### Which pressure gives the target band gap in In2B3N5 (Fmm2)

Which pressure gives In2B3N5 (Fmm2) a band gap of 1.85 eV, within 0.01 eV? This is found by calculation, with rev-vdW-DF2 in VASP. The choice is restricted to 0, 0.5, 1 and 1.5 GPa.

At 0 GPa, the first calculation gives 1.87 eV. 1 GPa comes next and gives 1.77 eV. The opening run, made at the end of the range, came out too high, which left only one direction to search. With the target between the results at 0 GPa and 1 GPa, the run at 0.5 GPa comes next and gives 1.85 eV. The result is within the tolerance. The search is complete after three runs.